Our goal is to find, among 10 films that contain zinc, a crystal with an ionisation energy of 5.515 eV, to within 0.090 eV. The ionisation energy is calculated with PBEsol in VASP, one candidate at a time. Earlier calculations give us the mean nearest-neighbour distance of every candidate, as listed here:

```
candidate,crystal structure,film,mean nearest-neighbour distance (Å)
Zn2SiO4(110),I-42d,9.9 Å,1.708
Zn2SO(010),Cm,5.2 Å,1.993
Mg2ZnHgSe4(010),Cm,10.5 Å,2.489
Zn5Cd3Hg2O10(11-20),–,"8 Å, Hg at the surface",1.973
Zn4CdTe2Se3(11-20),R3m,6.2 Å,2.479
SrZn2SbAs(11-20),P3m1,6.5 Å,2.637
MgZnTe2(11-20),R3m,6.6 Å,2.635
La2Zn2SbAsO2(100),–,"8 Å, As at the surface",2.390
ZnCd3Se2S2(11-20),R3m,10.3 Å,2.461
Zn2Cd3Se2S3(11-20),R3m,6.1 Å,2.380
```

Among films that contain zinc, earlier results show that a larger mean nearest-neighbour distance mostly comes with a lower ionisation energy. This guides which candidate we try next.

We begin with ZnCd3Se2S2(11-20). The calculation gives 5.803 eV. The result exceeds the target, so a larger mean nearest-neighbour distance is needed. Mg2ZnHgSe4(010) has 2.489 Å and gives 5.889 eV. Mg2ZnHgSe4(010) doesn't follow the rule of thumb, since its result lies further from the target. So there is more to it than the mean nearest-neighbour distance. Since we are above the target, we look for a larger mean nearest-neighbour distance. For MgZnTe2(11-20) it is 2.635 Å, and the result is 5.453 eV. This result is close enough to 5.515 eV, which makes it the crystal we were after.